The question for this entry: at which pressure does the density of BaZr2PbO6 (Amm2) reach 7.371 g/cm³, within 0.030 g/cm³? We answer it with PBEsol calculations in Quantum ESPRESSO 7.5. Calculations can be done at 0, 3, 6, 9 and 12 GPa, and at no other setting.

Starting point: 0 GPa, which gives 7.102 g/cm³. The value so far is too low. Since pressure raises the density, the next setting to try is 3 GPa, which gives 7.240 g/cm³. Fitting a straight line to the last two runs gives an estimate of about 5.8 GPa. We take 6 GPa, as close as we can get, and obtain 7.371 g/cm³. That is within the tolerance, so the search ends here.